# Tuning the Fermi velocity of Cd2Rh (P4/mmm) by biaxial strain in the (001) plane

At which biaxial strain in the (001) plane does the Fermi velocity of Cd2Rh (P4/mmm) come to 7.643 ×10⁵ m/s, within 0.040 ×10⁵ m/s? Calculations with WC in SIESTA 5.4.2 answer this. Runs are available only at the following settings: -0.8, 0, +0.8 and +1.6 %.

A first run at +1.6 % yields 7.087 ×10⁵ m/s. A first run at the edge of the range gave too low a value. There is nothing further out to try, so the search moves inward to 0 %, which yields 7.670 ×10⁵ m/s. That falls within the tolerance, which completes the search in two runs. To hit 7.643 ×10⁵ m/s exactly, interpolation between the runs gives a setting of about +0.074 %.